To find the biaxial strain in the (0001) plane at which the band gap of GaS (P-6m2) comes to 1.73 eV within 0.04 eV, we ran revPBE+D3(BJ) calculations in PySCF 2.15.1. The crystal structures had been relaxed with PBE+D3(BJ) before these calculations. Calculations could be set up at -1.5, 0, +1.5 and +3 % and at no other settings.

We started at 0 %, which gave 1.61 eV. Because the value was too low and one run gave no direction, we made a second run at +1.5 %. It came out at 1.26 eV.

The last step went the wrong way, so the next run was at -1.5 %, on the other side. It gave 1.73 eV. It lay within the tolerance, and the search stopped there.